**Using the pressure to reach a target lattice parameter a for MgGaAgPt (F-43m)**

The task: find the pressure at which MgGaAgPt (F-43m) has a lattice parameter a of 6.22 Å, give or take 0.01 Å. Calculations with PBEsol, run in Quantum ESPRESSO 7.5, will answer it. In this tutorial, the only settings we can run are 0, 2, 4 and 8 GPa.

As a first run, we take 0 GPa. This gives 6.33 Å.

So far the value is too high. Since pressure usually shortens the lattice parameters, the next setting should lie on the side this points to, so we try 2 GPa. It gives 6.30 Å.

Next, we draw a straight line through the last two points. It meets the target near 7.3 GPa, so we run at 8 GPa, the closest setting, and get 6.22 Å.

Here the result matches the target of 6.22 Å within the tolerance, and the search ends.